## AlGaO3 (P2_1): gap between filled and empty levels against share of O replaced by N

We look for the share of O replaced by N that brings the gap between filled and empty levels of AlGaO3 (P2_1) to 3.304 eV. A deviation of 0.100 eV is allowed. The method is PBEsol, in VASP 6.6.1. Runs are possible only at 0, 5.56, 8.33 and 16.67 %.

First run: 16.67 %. Result: 0.643 eV. The first value was too low, and it came from an end setting. Only one direction is open. The next run uses 5.56 % and gives 0.873 eV.

The last step helped, but more is needed. So the next run is at 0 %. It gives 3.304 eV. This meets the target 3.304 eV. No further runs are needed.

Here are all the runs, in the order in which they were made.

| share replaced (%) | gap between filled and empty levels (eV) |
|---|---|
| 16.67 | 0.643 |
| 5.56 | 0.873 |
| 0 | 3.304 |